Finding a crystal with a set shear modulus among crystals that contain tin

Among 14 crystals that contain tin, one with a shear modulus of 32.39 GPa is sought. The tolerance is 2.00 GPa. Candidates are calculated one after another with PET-OMat-S in UPET 0.3.1. The following table gives the mean nearest-neighbour distance of each candidate. The values come from earlier calculations.

```
candidate,structure,mean nearest-neighbour distance (Å)
Sr2SnSbP2,P4mm,2.6732
Ge3Sn,Cm,2.5409
Fe8Si6GeSn,R3,2.3158
ZnNiSn8,C222,2.7568
CuPtSn2,P-3m1,2.6902
NiCuSnBi,P3m1,2.5919
LuPtSn2,P4/mmm,3.1117
YTiSn,P4/nmm,2.9819
Co3Mo3Si2GeSn,Pm,2.3590
Si4GeSn,Imm2,2.4424
SnPb4TeSe4,R3m,3.0906
Si2Ge3Sn,Cc,2.4577
Si4Ge2SnC3,I-4m2,2.0837
Sn4Te2SeS5,Cm,2.6781
```

The choice of candidates is guided by earlier results. For crystals that contain tin, those with a larger mean nearest-neighbour distance mostly have a lower shear modulus.

1. The first candidate is ZnNiSn8. Its shear modulus comes out as 15.57 GPa.
2. Too low a value calls for a smaller mean nearest-neighbour distance. The next candidate is Ge3Sn, at 2.5409 Å. The result is 32.90 GPa.

At 32.90 GPa, Ge3Sn is within the tolerance. The search stops here.